Among 11 films with (101) faces that contain aluminium, which has a density of states near the Fermi level of 1.02 states/eV per atom, within 0.02 states/eV per atom? We calculate the density of states near the Fermi level for one candidate after another with r2SCAN in the unnamed code. Values of mean nearest-neighbour distance for the candidates, known from earlier calculations, are given in the table.

```
candidate,crystal structure,film,mean nearest-neighbour distance (Å)
Th4AlGa(101),–,"9 Å, Ga at the surface",3.04
Sc3AlCu2(101),P4/mmm,12.3 Å,2.72
Th2Al(101),I4/mcm,9.0 Å,3.06
Ti5AlSb2(101),I4/mcm,6.9 Å,2.72
Th4AlIn(101),–,"9 Å, In at the surface",3.09
Ti4AlRu5(101),P4/mmm,8.9 Å,2.49
CrAl(101),P4/nmm,10.6 Å,2.42
Al3Fe4(101),I4/mmm,8.7 Å,2.47
Ti5Al2Sb8(101),–,"11 Å, Al at the surface",2.77
Al4Ni5Cu(101),P4/mmm,11.3 Å,2.42
Zr2Al(101),I4/mcm,16.9 Å,2.83
```

For films with (101) faces that contain aluminium, earlier results indicate that the density of states near the Fermi level is mostly higher where the mean nearest-neighbour distance is larger. The choice of candidates follows this trend.

A first calculation, for Ti4AlRu5(101), yields a density of states near the Fermi level of 0.41 states/eV per atom.

The result falls short of the target. We therefore choose Th4AlGa(101), whose mean nearest-neighbour distance is larger (3.04 Å), and obtain 1.07 states/eV per atom.

The value exceeds the target, so the choice moves to a smaller mean nearest-neighbour distance. Zr2Al(101) (2.83 Å) gives 1.03 states/eV per atom.

The search therefore ends with this crystal.